Finding the share of Te replaced by S that gives Te (Pm-3m) a set volume per atom

We sought the share of Te replaced by S at which the volume per atom of Te (Pm-3m) reached 21.797 Å³ to within 0.800 Å³, using optB88-vdW calculations in SIESTA 5.4.2. Only the settings 0, 37.5, 75 and 100 % were accessible to the calculations.

The search began at 100 %, with a result of 17.944 Å³. Because the first run, at an extreme setting, already gave a value that was too low, the search could only move in one direction. 75 % came next and gave 21.732 Å³. It was within the tolerance, so the search stopped there.